### Selecting from sheets that contain selenium by electron affinity

Which of 9 sheets that contain selenium has an electron affinity of 4.91 eV, within 0.06 eV? We answer this one candidate at a time. Each calculation uses vdW-DF-cx in SIESTA.

From earlier calculations we have the following mean nearest-neighbour distances.

| candidate | form | mean nearest-neighbour distance (Å) |
|---|---|---|
| Bi2TeSe2 | parallel, Se over Te | 2.97 |
| GeSe | single layer | 2.58 |
| InSe | 3 layers | 2.68 |
| MgIn2Se4 | 2 layers | 2.60 |
| GeSnSe4 | 2 layers | 2.65 |
| MoTeSe | 4 layers | 2.62 |
| GaSe | parallel, Se over Ga | 2.48 |
| GaInSe2 | 2 layers | 2.59 |
| Ge2SeS | single layer | 2.50 |

We limit the rule to sheets that contain selenium. For these, earlier results show that a larger mean nearest-neighbour distance mostly means a larger electron affinity. The next candidate is chosen accordingly.

1. We start with MgIn2Se4. The result is 4.78 eV.
2. The value falls short of the target. We pick a larger mean nearest-neighbour distance. MoTeSe has 2.62 Å and yields 3.74 eV.
3. This result of MoTeSe runs against the guide. So the mean nearest-neighbour distance is not the only thing that counts. We go on with the search. We fell short. So we pick InSe, which has a larger mean nearest-neighbour distance of 2.68 Å. The result is 4.72 eV.
4. This is too low. So a crystal with a larger mean nearest-neighbour distance comes next. That is Bi2TeSe2, with a mean nearest-neighbour distance of 2.97 Å. It gives 4.90 eV.

This matches the target of 4.91 eV. The crystal sought is found after four runs.